The question was at which biaxial strain in the (0001) plane the volume per atom of HfSe2 (CdI2 type) came to 24.64 Å³, within 0.06 Å³. This was answered by PET-MAD-S 1.6+D3(BJ) calculations in UPET 0.3.1. The runs were limited to -3, -2, -1 and 0 %. No other settings were possible.

Run 1 was made at 0 % and gave 25.09 Å³. The value so far was too high. Since stretching a crystal usually gives it more volume, the next run used -2 %, on the side this pointed to, and gave 24.24 Å³.

From a straight line through the last two points, the target lay at about -1.1 %. At -1 %, the nearest available setting, the result was 24.67 Å³. The search ended here, since the result was inside the tolerance. Total: three runs.